Goal for LaAlO3 (cubic perovskite): find the biaxial strain in the (110) plane at which its volume per atom reaches 11.249 Å³, within 0.050 Å³. We calculate this with SCAN in VASP. The available settings are limited to -3, -1.5, 0, +1.5 and +3 %, and the answer must be sought among these.

The first run, at 0 %, gives 10.789 Å³. The value so far is too low. Since stretching a crystal usually gives it more volume, the next run uses +3 %, which gives 11.279 Å³. Close enough to 11.249 Å³, so we're done. Between the runs, interpolation gives about +2.82 % for exactly 11.249 Å³.